## Matching a target formation energy among crystals of space group R32

Among 9 crystals of space group R32, which one reaches a formation energy of −3.3685 eV/atom, within 0.0200 eV/atom? Calculations with r2SCAN in the unnamed code go through them one at a time. The table below gives the known mean atomic mass of each candidate.

| candidate | mean atomic mass (u) |
|---|---|
| ZrFe2PbO6 | 50.61 |
| BaZrAl2O6 | 37.85 |
| Sc2ZrPbO6 | 48.43 |
| SrZrAl2O6 | 32.88 |
| BaTiAl2O6 | 33.52 |
| CaZrAl2O6 | 28.13 |
| BaHfAl2O6 | 46.58 |
| La2ZrPbO6 | 67.22 |
| ZrAl2PbO6 | 44.84 |

Previous results for crystals of space group R32 point to a simple pattern. Where the mean atomic mass is higher, the formation energy is mostly higher as well, and the search follows that.

We start with ZrFe2PbO6. Its formation energy comes out at −1.9482 eV/atom. The result is above the target. Moving to a lower mean atomic mass, we try CaZrAl2O6 (28.13 u), which gives −3.3547 eV/atom. That matches −3.3685 eV/atom closely enough, so this crystal is the one.